Task: among 12 crystals that contain zinc, find one with a bulk modulus of 55.01 GPa, within 1.00 GPa. I compute one candidate at a time, using Stillinger-Weber in LAMMPS 22 Jul 2025.

Known volumes per atom of the candidates, from earlier calculations:

```
candidate,volume per atom (Å³)
Zn4Te3S (Cm),26.1
Zn2HgSeS2 (P3m1),22.6
ZnCd2HgS4 (Amm2),23.6
ZnCdTe2 (Pmc2_1),31.1
ZnCd4Se4S (Cm),26.0
ZnCd5SeS5 (P2),24.4
Zn4TeSe2S (Ama2),23.5
ZnCd8Hg3Se10S2 (P1),26.9
Zn2Cd3TeSe4 (Cm),26.8
Zn3TeS2 (P3m1),22.9
Zn4CdTeSe4 (R3m),24.8
Zn5TeSeS3 (C222),22.1
```

For crystals that contain zinc, I know from earlier results that the bulk modulus is mostly lower when the volume per atom is larger. I pick candidates accordingly.

ZnCd4Se4S comes first. It gives 59.14 GPa.

That is above the target. Next is Zn2Cd3TeSe4, with a larger volume per atom of 26.8 Å³. Result: 57.93 GPa.

Too high. Moving to a larger volume per atom, the next choice is ZnCd8Hg3Se10S2 (26.9 Å³), which yields 55.50 GPa.

So this is the one, and I stop here.